Which of 8 crystals of space group I-42m has a minimum direct gap of 4.3 eV, to within 0.1 eV? The minimum direct gap is obtained candidate by candidate from r2SCAN calculations in VASP. Earlier calculations give the formation energy of each candidate, as listed in the following table.

| candidate | formation energy (eV/atom) |
|---|---|
| Cu2HgSiS4 | -0.5012 |
| Li3VO4 | -2.5890 |
| Na2SrPbS4 | -1.1946 |
| SrCaZr2O6 | -3.6057 |
| Cu2HgSiSe4 | -0.3551 |
| SrSn2PbO6 | -2.0586 |
| YTi2AgO6 | -2.9880 |
| Al4AsP3 | -0.7161 |

In earlier work on crystals of space group I-42m, crystals with a higher formation energy were mostly found to have a smaller minimum direct gap. The search uses this tendency to select candidates.

The initial calculation, for Cu2HgSiSe4, yields 0.2 eV.

Since the result is too low, SrCaZr2O6 is chosen next for its lower formation energy (-3.6057 eV/atom). Its calculation yields 4.3 eV.

This crystal is therefore the one sought, and the search ends.